In this exercise, the share of B replaced by C is varied until the lattice parameter a of OsB2 (Pmmn) equals 2.82 Å within 0.01 Å. The values are calculated with PBE using CP2K. The admissible settings for a run are 0, 6.25, 12.5 and 25 %. No other values can be treated.

A first calculation at 12.5 % gives a value of 2.86 Å.

The result lies above the target. To learn in which direction to move, we make a second run at 0 % and obtain 2.88 Å.

The result moved away from the target. A run on the opposite side, at 25 %, yields 2.82 Å.

This value is close enough to 2.82 Å, and the search is complete after three runs.